Out of 8 crystals of two elements, we look for a crystal whose maximum zone-centre phonon frequency without LO shift comes to 501.7 cm⁻¹, allowing 9.0 cm⁻¹. Its maximum zone-centre phonon frequency without LO shift is computed candidate by candidate with PBEsol in GPAW 26.7.0.

The table below lists, for each candidate, the mean nearest-neighbour distance obtained in earlier calculations.

```
candidate   structure  mean nearest-neighbour distance (Å)
V3Ru            Fm-3m                               2.5636
K3Bi            Fm-3m                               3.6955
Al7Ru            Cmmm                               2.7298
AgW         CsCl type                               2.7498
TaTe4          P4/mcc                               2.8612
InPt3      Cu3Au type                               2.8231
Y2O3            P-3m1                               2.2530
W2Mo            P-3m1                               2.7234
```

In earlier results for crystals of two elements, a larger mean nearest-neighbour distance has mostly been accompanied by a lower maximum zone-centre phonon frequency without LO shift. We use this trend to decide which of the candidates to examine.

For the first candidate, InPt3, the maximum zone-centre phonon frequency without LO shift is found to be 186.3 cm⁻¹.

The result falls short of the target. We therefore choose V3Ru, with its smaller mean nearest-neighbour distance of 2.5636 Å, and the calculation gives 303.5 cm⁻¹.

Since the value lies below the target, we turn to a crystal with a smaller mean nearest-neighbour distance, namely Y2O3 with 2.2530 Å, and obtain 504.9 cm⁻¹.

With that, the search is over, since this crystal matches the target within the tolerance after three runs.